Using PBEsol in VASP 6.6.1, we look for the pressure at which Pt2SiGe (Pmn2_1) reaches a lattice parameter c of 5.9297 Å, allowing a deviation of 0.0080 Å. It is worth keeping in mind that the runs are limited to a fixed set of settings, namely 0, 5, 10 and 20 GPa.

At 0 GPa, the starting point, the result is 5.9815 Å. As pressure usually shortens the lattice parameters, and the present value is too high, the search moves towards 10 GPa. With this setting we obtain 5.8915 Å. Drawing a straight line through the last two results, we expect the target near 5.8 GPa. We run the closest available setting, 5 GPa, and obtain 5.9333 Å. This agrees with the target within the tolerance, which concludes the search.